For TaNb3P4 (Cm), we search for the share of Nb replaced by V at which the lattice parameter a equals 11.69 Å within 0.02 Å. All runs use SevenNet-l3i5 in SevenNet 0.13.0. The set of possible settings consists of 0, 33.3, 66.7 and 100 % and nothing in between.

The search begins at 0 %, which gives 11.94 Å.
We start at the end of the available settings, and the value comes out too high. The remaining settings all lie on one side, so we take 33.3 % next and find 11.87 Å.
That moves toward the target but falls short, so the next run is at 66.7 %, which yields 11.68 Å.
That is close enough to the target 11.69 Å, and the search ends. It takes three runs in total.
Interpolation between the runs puts exactly 11.69 Å at about 64.9 %.